The question is which of 16 crystals that contain nitrogen has a band gap of 2.90 eV, within 0.08 eV. The band gap was calculated for one candidate at a time, with PBE in SIESTA 5.4.2. The crystal structures had been relaxed with PBEsol before these calculations. Each candidate's mean atomic mass, which was available beforehand, is given below.

```
candidate    structure  mean atomic mass (u)
TaNbCN             R3m                 74.97
YSc2GaN4           R3m                 38.07
Zr2HfCN2          I4mm                 66.83
ZrNb7N8           Pmmm                 53.35
YSc2In2N5          P-1                 47.85
NbVN2             P3m1                 42.97
Zr3Si3N8           P-6                 33.57
Y4Sc2GaInN8         Cm                 46.38
YSc4InN6            Cm                 38.97
Al4InN5           R-3m                 29.28
Nb4N3           I4/mmm                 59.09
Cr2MoN3          P-3m1                 40.33
Y2GaBN4           P3m1                 39.30
YGa7N8            Cmmm                 43.06
SrTaNO2         Pmc2_1                 62.91
Ge3N2O3           Cmcm                 36.74
```

Earlier results for crystals that contain nitrogen show that those with a higher mean atomic mass mostly have a smaller band gap, and this is used to guide the choice of candidates.

Starting with ZrNb7N8, the result is 0.00 eV.

The value is too low. Moving to a lower mean atomic mass, the next candidate was Al4InN5, with 29.28 u, and it gave 2.88 eV.

This is the crystal in question, and the search ends after two runs.